The density of NiPtSiGe (Pm) is to be brought to 10.64 g/cm³, within 0.02 g/cm³, by adjusting the biaxial strain in the (100) plane. Each run is a PBEsol calculation in VASP 6.6.1. The settings open to calculation are restricted to -2, -1, 0, +1 and +2 %.

At 0 %, the starting point, the result is 10.53 g/cm³.
The last value was too low, and stretching a crystal usually lowers its density. Accordingly, -1 % is tried next and yields 10.63 g/cm³.
The result meets the target within the tolerance, and the search stops here, after two runs.